Sheets that contain tellurium: selection by interlayer binding energy

This search looks for a crystal among 11 sheets that contain tellurium whose interlayer binding energy comes to 0.366 J/m², to within 0.010 J/m². Each is calculated in turn with LDA in SIESTA.

Layer spacing of the candidates, from earlier calculations:

| candidate | form | layer spacing (Å) |
|---|---|---|
| CoTe2 | parallel, Te over a deeper Te | 5.48 |
| InTe | parallel, Te over Te | 9.55 |
| WTeS | parallel, S over Te | 7.11 |
| PtTe | turned 180°, Te over Te | 7.08 |
| Cr2TeSe2 | parallel, Te over a deeper Se | 8.85 |
| ScBiTeSe2 | parallel, Te over a deeper Se | 9.60 |
| MoTeS | parallel, Te over a hollow | 6.33 |
| Ga2TeSe | turned 180°, Te over Ga | 8.08 |
| Bi2TeSe2 | parallel, Se over Te | 9.55 |
| SnBiSbTe4 | turned 180°, Te over Bi | 13.86 |
| ScSbTe3 | turned 180°, Te over Te | 10.80 |

Among sheets that contain tellurium, earlier results link a larger layer spacing to a lower interlayer binding energy in most cases. The search uses this to pick the next candidate. The first crystal calculated is SnBiSbTe4, with an interlayer binding energy of 0.319 J/m². Result too low. Next candidate ScSbTe3, layer spacing 10.80 Å, smaller than before. Result 0.164 J/m². ScSbTe3 moves away from the target despite its layer spacing. The rule of thumb is only rough. Result too low. Next candidate Ga2TeSe, layer spacing 8.08 Å, smaller than before. Result 0.183 J/m². The result is below target, so MoTeS, with a smaller layer spacing of 6.33 Å, is next. It gives 0.365 J/m². The result is close enough to 0.366 J/m², so this crystal is the one. Search finished.